Problem: find the biaxial strain in the (001) plane at which the density of states near the Fermi level of FeNi3Pt (I4mm) reaches 1.282 states/eV per atom within 0.008 states/eV per atom. The density of states near the Fermi level is calculated with PBE in FLEUR. Calculations are available only at the following settings: -2, -1, 0, +1 and +2 %.

The search begins at +2 %, where the value obtained is 1.419 states/eV per atom. With +1 %, the next run gives 1.355 states/eV per atom. This setting was chosen because the first run, made at the outermost available setting, gave a value above the target, which leaves settings on one side only. From the last two runs a linear estimate gives about -0.1 %, so the next run is at 0 %, the nearest setting to it. It returns 1.305 states/eV per atom. Since the value approached the target without reaching it, the setting is moved further, to -1 %, giving 1.267 states/eV per atom. Between the neighbouring settings -1 % and 0 % the result passes 1.282 states/eV per atom, yet both results lie outside the tolerance. The best available setting is -1 %, giving 1.267 states/eV per atom. A linear estimate puts the target at roughly -0.6 %.